### MnFeNi3Pt3 (P-4m2): adjusting the biaxial strain in the (001) plane to match a given in-plane stress

The task: find the biaxial strain in the (001) plane at which MnFeNi3Pt3 (P-4m2) has an in-plane stress of -6.7 GPa, give or take 1.0 GPa. Each trial is a PBE calculation run in VASP 6.6.1. The available settings are limited to -3, -1.5, +1.5 and +3 %.

We start at +1.5 %. The result is 3.5 GPa. With the result too high, we use a piece of physics: more stretching needs more tensile stress. That puts the next setting at -3 %, and the calculation gives -9.5 GPa. Using a linear estimate through the last two points gives about -2.0 %. The nearest setting is -1.5 %, and there the value is -4.3 GPa. The search ends without a match. The target of -6.7 GPa falls between -3 % and -1.5 %, two neighbouring settings, and neither is close enough. The better of them is -1.5 %, at -4.3 GPa. A straight line between their results crosses the target at about -2.2 %.